The task is to find the thickness of a film with (010) faces at which Bi2O3 (P2_1/c) has a mean nearest-neighbour distance of 2.196 Å, allowing a deviation of 0.003 Å. To do so, we perform calculations with PBEsol in SIESTA. Only the settings 4, 8.1, 12.1 and 16.2 Å are available for the calculations.

To begin with, we try 8.1 Å, and the result is 2.167 Å. The result falls short of the target. With only one point, the right direction is unknown, so a second calculation follows at 4 Å. It gives 2.139 Å. The last step went the wrong way, so we turn to the other side and try 12.1 Å. This gives 2.186 Å. The last step went in the right direction but not far enough, so we go further, to 16.2 Å. This gives 2.195 Å. This is within the tolerance of the target, so the search ends here after four runs.